**The Young's modulus of crystals that contain potassium and the search for a target value**

The aim was to find, among 11 crystals that contain potassium, a crystal with a Young's modulus of 38.08 GPa within 2.00 GPa. Calculations used PET-OMAD-S in UPET, one candidate after another. For each candidate, the volume per atom is known from earlier calculations, as shown in the following table.

| candidate | volume per atom (Å³) |
|---|---|
| K4H3Cl (Pm-3m) | 25.86 |
| KCl (rock salt) | 30.40 |
| K6ICl5 (Cmmm) | 32.84 |
| K4HF3 (Pm-3m) | 19.20 |
| K2PtBr4 (P4/mmm) | 33.10 |
| KBC7 (Amm2) | 12.96 |
| KSbO3 (R-3) | 15.47 |
| CsKPtC2 (P2/m) | 25.97 |
| K4H3Br (Pm-3m) | 28.11 |
| K5Br2Cl3 (R-3m) | 32.23 |
| K4H3F (Pm-3m) | 20.87 |

Among crystals that contain potassium, a larger volume per atom mostly goes with a lower Young's modulus, according to earlier results. This trend guided the search.

The first calculation, for K4H3Br, gives 23.52 GPa.

The value is too low. The next candidate, K4H3Cl, has a smaller volume per atom of 25.86 Å³ and gives 26.36 GPa.

The linear estimate for the volume per atom is 16.57 Å³. Among those left, KSbO3 is closest, at 15.47 Å³. Its value is 83.45 GPa.

The result exceeds the target. K4H3F, with its larger volume per atom of 20.87 Å³, gives 28.43 GPa.

A straight line through the last two results puts the target at a volume per atom of about 19.92 Å³. Of the remaining candidates, K4HF3 comes nearest (19.20 Å³). It gives 39.35 GPa.

This crystal meets the target of 38.08 GPa, and the search ends.